At which biaxial strain in the (100) plane does the mean nearest-neighbour distance of In2AsP (I-42d) reach 2.585 Å, to within 0.001 Å? Calculations with PET-MAD-S 1.6+D3(BJ) in UPET 0.3.1 answer this. The choice is restricted to 0, +0.8, +1.6 and +2.4 %.

A first run is made at 0 %. It gives 2.568 Å. +0.8 % is tried next because the value so far is too low and stretching a crystal usually moves its atoms apart. The result is 2.574 Å. A straight line through the last two runs reaches the target at about +2.27 %. The nearest available setting, +2.4 %, gives 2.585 Å. That is within the tolerance, so the search ends here.